We search 12 films that contain tin for an ionisation energy of 8.0 eV, within 0.1 eV, with one r2SCAN calculation in the unnamed plane-wave code per candidate. The structures had been relaxed with PBE before these calculations.

The band gap of each candidate, known from earlier calculations, is listed below.

| candidate | crystal structure | film | band gap (eV) |
|---|---|---|---|
| Si4Ge2SnC3(11-20) | R3m | 3.5 Å | 0.746 |
| GeSn2Te2Se(11-20) | P3m1 | 8.7 Å | 0.897 |
| HgSnCO(11-20) | R3m | 7.2 Å | 0.848 |
| Ca2Zn3SnSb4(10-11) | – | 14 Å, Sn at the surface | 0.658 |
| Mg2Zn3SnSe3S3(10-10) | P31m | 12.1 Å | 1.861 |
| SiSnC2(11-20) | P6_3mc | 8.4 Å | 0.540 |
| Sn4PbTe4Se(110) | I4mm | 12.8 Å | 0.668 |
| Si3GeSn2C4(11-20) | P3m1 | 3.4 Å | 1.054 |
| ZnSnO3(001) | C2/m | 22.9 Å | 2.015 |
| Ge4Sn(100) | C2/m | 6.1 Å, H-capped | 1.338 |
| SnO2(0001) | P3_221 | 8.5 Å | 2.238 |
| Ge2Sn(11-20) | P-3m1 | 6.4 Å, H-capped | 1.100 |

Previous results for films that contain tin link a larger band gap mostly to a higher ionisation energy, and the choice is based on this.

The first candidate, Si3GeSn2C4(11-20), gives 4.9 eV. Since the result is too low, we turn to a larger band gap and take SnO2(0001) (2.238 eV). It gives 7.9 eV. This is the crystal sought, and the search ends.